### Search among crystals that contain arsenic for a specified value of the band gap

Among 12 crystals that contain arsenic, the one with a band gap of 1.261 eV, within 0.090 eV, is sought. The band gap is calculated for one candidate at a time with HSE06+D3(BJ) in the unnamed code. Structural relaxation was carried out with PBE before the calculations reported here.

Known values of the mean atomic mass are collected for every candidate in the table below.

| candidate | mean atomic mass (u) |
|---|---|
| AlIn4Sb3As2 (R3m) | 100.14 |
| AlInAsP (Pmm2) | 61.92 |
| GaIn2As2P (P3m1) | 80.03 |
| Al4SbAs2N (R3m) | 49.19 |
| Al2GaInAsP3 (Cm) | 50.79 |
| Al4BiSbAs2 (R3m) | 73.56 |
| Al7Sb3As3P (P1) | 57.85 |
| Ga7Sb3As3P (P1) | 79.22 |
| Al3GaAsP3 (Cm) | 39.81 |
| Rb6BiAs (P4/mmm) | 99.59 |
| Li2TaAsO6 (R3) | 36.57 |
| In7Sb3As3P (P1) | 101.77 |

Candidates were chosen with reference to earlier results for crystals that contain arsenic, which show that a higher mean atomic mass mostly goes with a smaller band gap. For Al7Sb3As3P, the first candidate, the band gap is calculated to be 1.878 eV. Since the value is too high, the search moves to a higher mean atomic mass. For AlInAsP, with 61.92 u, 1.669 eV is obtained. The straight line through the latest two results reaches the target near a mean atomic mass of 69.87 u. Al4BiSbAs2, whose mean atomic mass of 73.56 u is the closest of the remaining candidates, is calculated next and gives 0.361 eV. The search for a crystal with 1.261 eV was ended after three runs. The results indicate that such a crystal should have a mean atomic mass between 61.92 u and 73.56 u, yet the untried candidates all lie outside this range. The closest result is that of AlInAsP, 1.669 eV.